At which strain along a shortest lattice vector under uniaxial stress does GaIn2Se2S (single layer) reach an electron affinity of 4.395 eV, within 0.007 eV? Runs with PBEsol in VASP answer this. Runs are possible only at -1.5, -0.75, 0, +0.75 and +1.5 %.

The first calculation, at +0.75 %, returns 4.489 eV. Above target. One run does not show which way to go, so -0.75 % is tried next: 4.423 eV. Drawing a line through the last two results gives about -1.39 %. At -1.5 % the result is 4.391 eV. Close enough to the target of 4.395 eV. Search finished.